The task in this exercise is to find the strain along [110] under uniaxial stress that brings the transverse strain of Rb3K3Au2O2 (P-4m2) to 0.676 %, to within 0.070 %, using SevenNet-l3i5 as implemented in SevenNet 0.13.0. Calculations are available only at the following settings: -2.4, -1.2, +1.2 and +2.4 %.

To start, we try -1.2 %, which gives 0.348 %.

Recall that a crystal that is stretched in one direction usually shrinks across it. The value so far being too low, the next run takes -2.4 %, and the result is 0.700 %. With this result inside the tolerance, the search ends after two runs.